**Search among crystals of space group P-3m1 that contain oxygen for a specified band gap**

To find which of 13 crystals of space group P-3m1 that contain oxygen reaches a band gap of 3.58 eV (within 0.20 eV), candidates were run one by one with PBE in ABINIT. Prior to the calculations, each structure was relaxed with PBEsol. The mean atomic mass of every candidate is already known and is listed below.

\begin{tabular}{lr}
\hline
candidate & mean atomic mass (u) \\
\hline
Mn2NiO3 & 36.09 \\
Mn2CoO3 & 36.13 \\
La2O3 & 65.16 \\
Y2O3 & 45.16 \\
La2SO2 & 68.38 \\
Ba3CaRu2O9 & 53.21 \\
Lu2SO2 & 82.80 \\
ScGa2InO6 & 39.52 \\
YGa2InO6 & 43.92 \\
Lu2O3 & 79.59 \\
ScGaCu2O4 & 38.22 \\
Hf2SnO6 & 63.52 \\
AlGaCu2O4 & 35.97 \\
\hline
\end{tabular}

Among crystals of space group P-3m1 that contain oxygen, a higher mean atomic mass has mostly gone with a larger band gap in earlier results, and the search uses this as a guide.

Run 1: Mn2NiO3, with 0.00 eV. Too low. Moving to a higher mean atomic mass, the next candidate is Lu2O3 (79.59 u), which gives 3.97 eV. Too high. Moving to a lower mean atomic mass, the next candidate is La2SO2 (68.38 u), which gives 3.10 eV. Search status: closed without a match. Based on the results so far and the rule guiding the search, the wanted crystal should have a mean atomic mass between 68.38 u and 79.59 u. None of the untried candidates falls in that range. The closest result was that of Lu2O3, at 3.97 eV.